Target: a mean nearest-neighbour distance of 2.2468 Å for Zr2SN2 (P6_3/mmc), within 0.0010 Å. Calculations with PBEsol in VASP search over pressure. Available settings for runs: 0, 1.5, 3 and 4.5 GPa, and none in between.

The first run, at 0 GPa, gives 2.2566 Å. So far the result is too high, and pressure usually brings the atoms closer together. The search therefore moves to 3 GPa: 2.2445 Å. The results at 0 GPa and 3 GPa bracket the target. At 1.5 GPa, between them, the result is 2.2504 Å. No available setting hits 2.2468 Å. The results for the neighbours 1.5 GPa and 3 GPa bracket it without either falling within tolerance. The best is 3 GPa at 2.2445 Å. Linear interpolation estimates about 2.4 GPa.